**Matching a target volume per atom in Li4PbSe2I2 (P4/mmm) by varying the strain along [100] under uniaxial stress**

The volume per atom of Li4PbSe2I2 (P4/mmm) is to be brought to 28.43 Å³, within 0.02 Å³. The required strain along [100] under uniaxial stress is found by runs with PBE, done in VASP 6.6.1. The runs are limited to 0, +1.2, +2.4 and +3.6 %.

The search is started at 0 %. The result is 28.31 Å³. +1.2 % is chosen next. The reason is that the current value is too low and stretching a crystal usually gives it more volume. The run at +1.2 % gives 28.43 Å³. The tolerance is met, so no further runs are needed.